We search for the pressure that sets the band gap of ZrHf3O8 (R-3m) to 3.58 eV within 0.01 eV. Each run uses PBEsol in VASP 6.6.1. Calculations are available only at 0, 5, 10 and 15 GPa.

Our first run uses 0 GPa and returns 3.53 eV. Starting from the end of the range gives a value that falls short of the target. All remaining settings lie on one side. The next choice is 5 GPa, giving 3.58 eV. The search is complete after two runs, as this result lies within the tolerance.